RbAlO2 (Fd-3m): adjusting biaxial strain in the (001) plane to reach a target minimum direct gap

The aim is to find the biaxial strain in the (001) plane at which RbAlO2 (Fd-3m) has a minimum direct gap of 3.472 eV, to within 0.008 eV. The runs use PW91 in GPAW. The geometries were taken from an earlier relaxation with PBEsol. The settings available for the runs are 0, +0.8, +1.6 and +2.4 %, and no others.

Run one is at 0 %. It gives 3.528 eV. The value from the first run, made at the extreme setting, is too high. With only one direction left, we take +0.8 % next. The result is 3.475 eV. This is within the tolerance, so the search ends here.